**The share of P replaced by N at which Al3Ga2In3P8 (Cm) attains a specified lattice parameter c**

At which share of P replaced by N does the lattice parameter c of Al3Ga2In3P8 (Cm) reach 6.22 Å, within 0.06 Å? This is determined here through PET-OMat-S calculations in UPET. The runs were restricted to 0, 12.5, 62.5, 87.5 and 100 %, and no other settings can be evaluated.

A first calculation is made at 100 %, with the result 5.75 Å. An extreme setting was used for the first run, and the resulting value fell short of the target. The remaining settings all lie on one side of it. Of these, 62.5 % came next and gave 6.20 Å. With this result inside the tolerance, the search stops.